Our aim was to tune the pressure until the lattice parameter a of FeNi (P4/mmm) came within 0.0010 Å of 2.4709 Å. All runs were done in LAMMPS 22 Jul 2025 with EAM. Our choice was restricted to the settings we could actually run, which were 0, 1.5, 3 and 6 GPa.

The run at 6 GPa comes out at 2.4533 Å. So far the value is too low. We know that pressure usually shortens the lattice parameters, so the next step was 3 GPa, which gave 2.4632 Å. A linear estimate based on the last two runs gives about 0.7 GPa. We ran 0 GPa, as close to that as possible, and obtained 2.4734 Å. With the target between the values at 0 GPa and 3 GPa, the obvious next step is 1.5 GPa, which lies in between: 2.4682 Å. So the search ends without a match. The results for the neighbouring settings 0 GPa and 1.5 GPa bracket 2.4709 Å, but both are outside the tolerance. We report 0 GPa, which is closest with 2.4734 Å. A straight-line estimate between the two gives about 0.7 GPa.